For Mo3Sb7 (Im-3m), we search for the pressure that brings the mean nearest-neighbour distance to 2.8072 Å within 0.0020 Å. Each run is a PET-OMat-S calculation in UPET 0.3.1. Only the settings 0, 1, 2, 3 and 4 GPa can be computed, and the search is restricted to these values.

We start at 2 GPa and obtain 2.8230 Å. The result so far is too high, and pressure usually brings the atoms closer together. On that basis the search continues with 4 GPa, which returns 2.8062 Å. The result lies within the tolerance, which completes the search after two runs. For reference, interpolating between runs gives about 3.88 GPa as the setting for exactly 2.8072 Å.